The search is for a crystal among 13 crystals that contain silicon whose elastic constant C12 is 167 GPa, within 5 GPa. Candidates are calculated one at a time with SevenNet-0 in SevenNet. For each candidate the volume per atom is already known from earlier work of this kind and appears in the table that follows.

| candidate | structure | volume per atom (Å³) |
|---|---|---|
| Si3Sn2C5 | P3m1 | 12.8 |
| SnSiO4 | P-3m1 | 22.5 |
| Co2Ni2SiGe | P3m1 | 11.2 |
| MgSiAs2 | I-42d | 24.1 |
| Co3W3Si2Ge | P-6 | 13.1 |
| TiNi8Si6Ge | R3 | 11.8 |
| ScIrSi3 | I4mm | 16.1 |
| Ni6Si2Ge | P-62m | 11.5 |
| IrSi2 | fluorite | 15.6 |
| Co6PdPtSi8 | R3 | 11.8 |
| NiPdSiGe | Pmm2 | 13.9 |
| BeFeNiSi | F-43m | 9.7 |
| Zn4SiSnO8 | I-4 | 12.9 |

For crystals that contain silicon, previous results indicate that the elastic constant C12 is mostly lower where the volume per atom is larger. The search uses this to select candidates.

MgSiAs2 is taken first, with a result of 52 GPa.

The result is too low. The next candidate therefore has a smaller volume per atom: NiPdSiGe, at 13.9 Å³, which gives 145 GPa.

By a linear estimate, a volume per atom of about 11.5 Å³ should meet the target. Among the remaining crystals, Ni6Si2Ge lies nearest with 11.5 Å³. Its result is 169 GPa.

The value matches 167 GPa within the tolerance, so this is the crystal sought.